Which of 10 crystals that contain tellurium has a band gap of 3.6 eV, within 0.1 eV? The band gap was calculated with r2SCAN in VASP, one candidate at a time.

The formation energy of each candidate is known from earlier calculations and listed below.

```
candidate	structure	formation energy (eV/atom)
Al2TeS	P4/mmm	-0.268
PbTe	NiAs type	-0.472
GaIn2Te2Se	P3m1	-0.372
CdAg2SiTe4	Ama2	-0.116
Pb4TeSeS2	Fmm2	-0.584
AlTlTe2	I4/mcm	-0.566
Hg2TeS	P-4m2	-0.163
ZnCdSn6Te8	I4/mmm	-0.257
HfTeH2O6	R-3	-1.692
Pb3Te2Se	C2/m	-0.558
```

Earlier data on crystals that contain tellurium point the way here. Those with a higher formation energy mostly show a smaller band gap.

First in line is Hg2TeS. Its band gap is 0.0 eV.

The result lies below the target. We therefore moved to a lower formation energy and tried HfTeH2O6 (-1.692 eV/atom), which gives 3.6 eV.

This crystal meets the target of 3.6 eV and is the one we wanted. The search took two runs.